Among 12 crystals of three elements, the one with a volume per atom of 25.7 Å³, within 0.7 Å³, is sought. The volume per atom is calculated for one candidate at a time with r2SCAN+rVV10 in VASP. For all candidates, the mean atomic mass is available beforehand. The values are listed below.

```
candidate     structure  mean atomic mass (u)
Ti3WSi4            Pmmm                    55
PtMoTe4           P-6m2                   134
Ca3GeO            Pm-3m                    42
Mo2SeS3            P3m1                    61
SiHCl2           P2_1/c                    25
ScNiGe            P-62m                    59
GaInSb2          P4/mmm                   107
YTeCl            P6_3mc                    84
GaInSb2            P3m1                   107
LuYO3          P6_3/mmc                    62
Ru2SiGe            P2_1                    76
LiZnN      half-Heusler                    29
```

In earlier results for crystals of three elements, the mean atomic mass and the volume per atom mostly increase together. This relation, limited to crystals of three elements, served as a guide in the search.

1. The first candidate is LiZnN, for which a volume per atom of 9.6 Å³ is obtained.
2. With the result below the target, GaInSb2 (P4/mmm) is selected next for its higher mean atomic mass of 107 u. This yields 25.8 Å³.

This is within the tolerance of the target, 25.7 Å³, and this crystal is therefore identified as the one sought. The search ended after two runs.